The aim is to find the thickness of a film with (11-20) faces that brings the minimum direct gap of MgZnSeS (P3m1) to 2.59 eV within 0.03 eV, using PBE+U calculations performed in VASP. Before these calculations, all structures were relaxed with PBE. The available runs are restricted to the settings 4.1, 6.1, 8.1 and 10.1 Å.

The initial run is made at 4.1 Å and gives 3.18 eV.

Because the initial run was made at the extreme setting and its value was too high, the search could continue in one direction only. At 6.1 Å the value is 2.76 eV.

Moving further in the same direction, to 8.1 Å, gives 2.70 eV, since the previous step was insufficient.

The last step moved in the right direction but not far enough. The next run, at 10.1 Å, goes further and gives 2.57 eV.

The value is within the tolerance of the target, so the search stops here, after four runs in total.

For reference, the complete sequence of runs is tabulated below.

```
thickness (Å)  minimum direct gap (eV)
4.1                               3.18
6.1                               2.76
8.1                               2.70
10.1                              2.57
```